## Matching a set minimum direct gap across crystals of space group C2

The target is a minimum direct gap of 4.2 eV, within 0.1 eV. The candidates are 9 crystals of space group C2. One candidate at a time is calculated with r2SCAN in VASP. Relaxation of the structures was done separately, with PBEsol.

For each candidate, the mean atomic mass is known in advance:

| candidate | mean atomic mass (u) |
|---|---|
| In5AgTe8 | 121.6 |
| Y2Sc2GaInN6 | 44.7 |
| TaNbAl2S8 | 48.7 |
| ZnAl2Te2Se2 | 76.1 |
| TiSn3Se2S6 | 62.9 |
| HfMoO5 | 50.6 |
| TiSi2O6 | 22.2 |
| LiIn5Te8 | 114.4 |
| Ti2SnO6 | 34.5 |

The choice of candidate follows a rule for crystals of space group C2. In earlier results, a higher mean atomic mass mostly came with a smaller minimum direct gap.

The first candidate is TiSn3Se2S6. Its minimum direct gap comes out as 0.4 eV.

A result that is too low calls for a lower mean atomic mass. The candidate TiSi2O6 has 22.2 u. It yields 4.8 eV.

If the last two results are joined by a straight line, the target corresponds to a mean atomic mass of roughly 27.7 u. Among those not yet calculated, Ti2SnO6 (34.5 u) is nearest, and the result is 4.2 eV.

This crystal is the one that was looked for.